The task: find the pressure at which ReMoSe4 (P-6m2) has a lattice parameter c of 12.3166 Å, to within 0.0300 Å. We compute with r2SCAN+D3(BJ) in VASP. Only 0, 1.5, 3, 4.5 and 6 GPa are available as settings for the runs.

We begin with 0 GPa. The result is 12.7540 Å. We know that pressure usually shortens the lattice parameters. With the current value too high, this points to 1.5 GPa, which yields 12.5372 Å.

A linear estimate puts the target at about 3.0 GPa. The closest available setting is 3 GPa, which yields 12.4034 Å. The linear estimate from the last two runs points to about 4.0 GPa. We run at 4.5 GPa, the closest available setting, and obtain 12.3155 Å. The search ends at 4.5 GPa, where the value of 12.3155 Å meets the target, after four runs.